The aim is to determine the share of P replaced by As at which the volume per atom of LiZnP (half-Heusler) reaches 16.359 Å³ to within 0.100 Å³. The question is addressed through calculations with PBE in VASP 6.6.1. Runs were possible at 0, 25, 50, 75 and 100 % only, and the discussion below is confined to these settings.

As a starting point, the calculation at 0 % gives 15.837 Å³. The value obtained at the extreme setting used first is too low. This leaves only the settings on one side to be examined, beginning with 50 %, for which the calculation gives 16.768 Å³.

A linear estimate based on the last two runs places the target near 28 %. The closest setting that can be used is 25 %, and there the result is 16.297 Å³. The deviation from the target is within the tolerance. The search is accordingly complete after three runs.

In summary, the complete sequence of runs is set out in the following table.

```
share replaced (%)  volume per atom (Å³)
0                                 15.837
50                                16.768
25                                16.297
```